For 16 crystals that contain iodine, a band gap of 1.78 eV is sought, within 0.20 eV. One candidate at a time is calculated, using PBE0 in the unnamed plane-wave code.

Known values of mean atomic mass are given for all candidates in the following table.

```json
[
  {"candidate": "CsSnI3", "structure": "P4/mbm", "mean atomic mass (u)": 126.5},
  {"candidate": "CuI", "structure": "wurtzite", "mean atomic mass (u)": 95.2},
  {"candidate": "PbI2", "structure": "P6_3mc", "mean atomic mass (u)": 153.7},
  {"candidate": "NaI", "structure": "rock salt", "mean atomic mass (u)": 74.9},
  {"candidate": "CsSnI3", "structure": "cubic perovskite", "mean atomic mass (u)": 126.5},
  {"candidate": "AgI", "structure": "rock salt", "mean atomic mass (u)": 117.4},
  {"candidate": "NaI", "structure": "zinc blende", "mean atomic mass (u)": 74.9},
  {"candidate": "KI", "structure": "CsCl type", "mean atomic mass (u)": 83.0},
  {"candidate": "Cs2SnI6", "structure": "Fm-3m", "mean atomic mass (u)": 127.3},
  {"candidate": "KI", "structure": "NiAs type", "mean atomic mass (u)": 83.0},
  {"candidate": "BaFI", "structure": "P4/nmm", "mean atomic mass (u)": 94.4},
  {"candidate": "Tl4HgI6", "structure": "P4/mnc", "mean atomic mass (u)": 161.8},
  {"candidate": "MnI2", "structure": "CdI2 type", "mean atomic mass (u)": 102.9},
  {"candidate": "KI", "structure": "rock salt", "mean atomic mass (u)": 83.0},
  {"candidate": "LiI", "structure": "rock salt", "mean atomic mass (u)": 66.9},
  {"candidate": "KI", "structure": "zinc blende", "mean atomic mass (u)": 83.0}
]
```

Among crystals that contain iodine, a higher mean atomic mass has mostly been found together with a smaller band gap. The choice of candidates is guided by this. The first choice is NaI (rock salt), with a result of 5.34 eV. The value is too high. The next candidate, Cs2SnI6, has a higher mean atomic mass (127.3 u). For it, 1.65 eV is obtained. With this crystal, the search is complete after two runs.